Objective: find the pressure at which the mean nearest-neighbour distance of CaS (rock salt) reaches 2.757 Å within 0.003 Å. Each run is an LDA calculation in CP2K. Runs are available only at the following settings: 0, 1, 2, 3 and 4 GPa.

First run: setting 0 GPa, result 2.797 Å. Because pressure usually brings the atoms closer together, and the value obtained so far is too high, the search moves to 1 GPa. This run gives 2.784 Å. A straight line through the last two runs reaches the target at about 3.1 GPa. The nearest available setting is 3 GPa, which gives 2.759 Å. This value lies within the tolerance around the target of 2.757 Å, so the search stops here.

The following table lists the runs above in the order in which they were made.

```
pressure (GPa)  mean nearest-neighbour distance (Å)
0                                             2.797
1                                             2.784
3                                             2.759
```